Which of the point defects in crystals that contain germanium has the wanted maximum gap near the Fermi level

The target is a maximum gap near the Fermi level of 3.056 eV, with a tolerance of 0.100 eV, among 10 point defects in crystals that contain germanium. Each candidate is calculated separately with r2SCAN in the unnamed code.

For each candidate, the distance to the site's neighbours from earlier calculations is as follows.

```
candidate  crystal structure                                                            defect  mean distance to neighbours (Å)
ZnGeAs2                I-42d                                        Sn-doped, cell of 32 atoms                             2.60
CaGe2O5                 Pbam                                        Sn-doped, cell of 32 atoms                             2.04
Th2SiGeO8              I-4m2                                        Al-doped, cell of 48 atoms                             1.76
Si2Ge3Sn               I-4m2  P-doped, +1% biaxial strain in the (001) plane, cell of 30 atoms                             2.49
SiGe3O8                   C2                                                          16.7% Bi                             2.11
CdGeAs2                I-42d                                         B-doped, cell of 32 atoms                             2.12
GeSb2Te4                   –                                 Sn-doped, sheet, cell of 28 atoms                             3.10
SiGe6                   R-3m                                        Bi-doped, cell of 42 atoms                             2.70
SiGeSnN4              P2_1/m                                                           16.7% B                             1.61
SiGe3                    R3m                                        Al-doped, cell of 64 atoms                             2.44
```

Among point defects in crystals that contain germanium, a larger distance to the site's neighbours has mostly gone with a smaller maximum gap near the Fermi level in earlier results, so the next candidate is chosen accordingly. First up is Sn-doped ZnGeAs2. Its maximum gap near the Fermi level comes out at 0.540 eV. Since the value falls short, a candidate with a smaller distance to the site's neighbours comes next. That is Sn-doped CaGe2O5 (2.04 Å), which gives 3.632 eV. A straight line through the last two results puts the target at a distance to the site's neighbours of about 2.14 Å. Of the remaining candidates, B-doped CdGeAs2 comes closest with 2.12 Å, and it gives 0.267 eV. To bring the value up, the next candidate has a smaller distance to the site's neighbours: SiGe3O8 with 16.7% Bi (2.11 Å). The result is 3.044 eV. That result is within the tolerance of the target, so this is the crystal the search was after.